**Search for a target volume per atom among crystals that contain phosphorus**

Among 11 crystals that contain phosphorus, we seek one with a volume per atom of 12.460 Å³ within 0.500 Å³. The volume per atom is calculated for one candidate at a time with HSE06+D3 in VASP.

The candidates and their known mean atomic mass are listed as follows.

\begin{tabular}{lr}
\hline
candidate & mean atomic mass (u) \\
\hline
PH2C8SF3 (P-1) & 14.5 \\
TiP2O6F2 (P-3m1) & 22.2 \\
P2Se3 (P2\_1/c) & 59.8 \\
AlSnPS (P3m1) & 52.2 \\
PNF2 (Cmc2\_1) & 20.7 \\
P2Te2Se (R-3m) & 79.2 \\
P2S3 (P2\_1/c) & 31.6 \\
PH2SeC8F3 (P-1) & 17.7 \\
P4SeS5 (P1) & 36.3 \\
PTeH2C8F3 (P-1) & 20.9 \\
MgPSe3 (R-3) & 58.4 \\
\hline
\end{tabular}

Earlier results for crystals that contain phosphorus show that those with a higher mean atomic mass mostly also have a larger volume per atom. This tendency guides the choice of candidates.

We begin with P2Te2Se, for which the volume per atom comes out as 23.603 Å³. With the result too high, P4SeS5 is selected for its lower mean atomic mass (36.3 u). Its calculated value is 24.509 Å³. The result for P4SeS5 moved away from the target, contrary to the rule of thumb, indicating that the mean atomic mass is not the only factor. The search continues. With the result too high, PH2C8SF3 is selected for its lower mean atomic mass (14.5 u). Its calculated value is 12.798 Å³. With this result, the desired crystal has been found after three runs in total.